### Selecting from point defects in crystals that contain molybdenum by change in volume per atom

The task is to find, among 10 point defects in crystals that contain molybdenum, a crystal whose change in volume per atom is -1.200 % to within 0.100 %. Candidates are computed one by one with rev-vdW-DF2 in VASP.

The distance to the site's neighbours of each candidate is known from earlier calculations and is listed below.

| candidate | crystal structure | defect | mean distance to neighbours (Å) |
|---|---|---|---|
| NbMoSe3S | P3m1 | In-doped, cell of 36 atoms | 2.773 |
| WMoSe2S2 | P-6m2 | V-doped, cell of 24 atoms | 2.379 |
| W3MoTe2Se6 | P3m1 | 5.56% P | 2.408 |
| TaMo3S8 | P-6m2 | 4.17% N | 2.025 |
| WMo3S8 | Pmm2 | Sb-doped, cell of 24 atoms | 2.783 |
| WMoSe4 | P-6m2 | In-doped, cell of 24 atoms | 2.683 |
| TaMoSe3S | P3m1 | As-doped, cell of 24 atoms | 2.557 |
| Mo2SeS3 | Imm2 | W-doped, cell of 24 atoms | 2.487 |
| WMoSeS3 | Cm | Re-doped, cell of 24 atoms | 2.429 |
| ZrMoTe2Se2 | P3m1 | 12.5% Sb | 2.904 |

Earlier results for point defects in crystals that contain molybdenum show that those with a larger distance to the site's neighbours mostly have a larger change in volume per atom. This guides the choice of the next candidate. Our first choice is W-doped Mo2SeS3. Its change in volume per atom is 0.154 %. That is too high, so next we take a crystal with a smaller distance to the site's neighbours: V-doped WMoSe2S2, whose distance to the site's neighbours is 2.379 Å. It gives -1.154 %. Since the result lies within the tolerance, this is the crystal sought and no further candidates need checking.